### Tuning the mean nearest-neighbour distance of Ag4Br3Cl (Pm-3m) through the biaxial strain in the (001) plane

Target: a mean nearest-neighbour distance of 2.884 Å for Ag4Br3Cl (Pm-3m), within 0.003 Å. The biaxial strain in the (001) plane is varied in PBE runs with CP2K. Runs are possible only at -2.4, -1.6, -0.8 and 0 %.

First run at 0 %: 2.908 Å. Stretching a crystal usually moves its atoms apart. With the current value too high, the next setting is -0.8 %, which yields 2.885 Å. The result is within tolerance, which ends the search after two runs.